The aim is to find the strain along [100] under uniaxial stress at which the volume per atom of Co3C (Pnma) reaches 8.84 Å³, within 0.01 Å³. Calculations with MACE-MPA-0 in MACE answer this. The available runs cover the settings -3.6, -2.4, -1.2 and 0 %. No other setting can be run.

The initial setting is 0 %. It gives 8.90 Å³. The value obtained so far was too high. It is known that stretching a crystal usually gives it more volume. The next run therefore used -1.2 %, on the side this points to. It gave 8.87 Å³. A straight line through the last two runs reaches the target at about -2.4 %. The nearest available setting is -2.4 %, which gives 8.83 Å³. The result meets the target of 8.84 Å³ within the tolerance. No further run is needed, and the search ends after three runs.